### Finding the biaxial strain in the (001) plane at which CaCu2O4 (I4_1/a) reaches a target effective electron mass

The aim of this numerical experiment is to find the biaxial strain in the (001) plane at which the effective electron mass of CaCu2O4 (I4_1/a) reaches 2.30 mₑ, within 0.03 mₑ, using BLYP+D3 calculations in SIESTA. The structures used here were not relaxed in the present calculations but had previously been relaxed with r2SCAN. Within the present set of calculations, the setting can take only the values -4.5, -3, -1.5 and 0 %, and values in between are not accessible.

The search opens with a run at 0 %, which gives 2.89 mₑ. The extreme setting used in the first run produced a value that was too high, which leaves only one side of the range open. The run with −3 % follows and gives 2.49 mₑ.

A linear estimate based on the two latest runs puts the target near −4.4 %. Running at −4.5 %, the nearest available setting, we obtain 2.32 mₑ. That is close enough to the target, so the search stops at this point, having taken three runs.